### Searching crystals that contain indium for a wanted minimum direct gap

We looked for a crystal among 10 crystals that contain indium whose minimum direct gap is 1.74 eV, with a tolerance of 0.03 eV. Each candidate was calculated in turn with PBEsol+U in SIESTA 5.4.2.

For each candidate, the volume per atom is known from previous calculations:

| candidate | structure | volume per atom (Å³) |
|---|---|---|
| InCuSe2 | P6_3/mmc | 26.22 |
| CuInS2 | P6_3/mmc | 22.60 |
| ScInCu2O4 | C2/m | 13.33 |
| GaInCu2O4 | P-3m1 | 12.52 |
| InCuO2 | P6_3/mmc | 13.84 |
| ScIn2Cu3O6 | P-3m1 | 13.47 |
| NaInO2 | R-3m | 12.61 |
| AlIn2Cu3O6 | P-3m1 | 12.59 |
| GaIn2Cu3O6 | P-3m1 | 12.96 |
| AlInCu2O4 | P-3m1 | 11.98 |

Our choice was guided by earlier results for crystals that contain indium, where those with a larger volume per atom mostly have a smaller minimum direct gap. First we calculated ScInCu2O4: 1.41 eV. Since this is too low, the next candidate should have a smaller volume per atom. We chose AlInCu2O4 (11.98 Å³) and got 1.73 eV. This crystal fits the target of 1.74 eV, and the search ends after two runs.